Adjustment of the mean nearest-neighbour distance of Zr5CdPb3 (P6_3/mcm) through the biaxial strain in the (0001) plane

Calculations with PBEsol, performed in GPAW, are used to find the biaxial strain in the (0001) plane that brings the mean nearest-neighbour distance of Zr5CdPb3 (P6_3/mcm) to 2.9190 Å within 0.0010 Å. The set of settings for which runs are possible is limited to -1, -0.5, 0, +0.5 and +1 %.

At +0.5 %, a value of 2.9392 Å is obtained.

Because stretching a crystal usually moves its atoms apart, and the current value is too high, the search was moved to -0.5 %. There, 2.9252 Å was obtained.

A linear estimate from the last two runs places the target at about -0.94 %. The calculation is therefore performed at -1 %, the closest available setting, and yields 2.9184 Å.

This result meets the target within the tolerance. The search was accordingly concluded, three runs having been made in all.

For reference, the full sequence of runs is provided in the table that follows.

| strain (%) | mean nearest-neighbour distance (Å) |
|---|---|
| 0.5 | 2.9392 |
| -0.5 | 2.9252 |
| -1 | 2.9184 |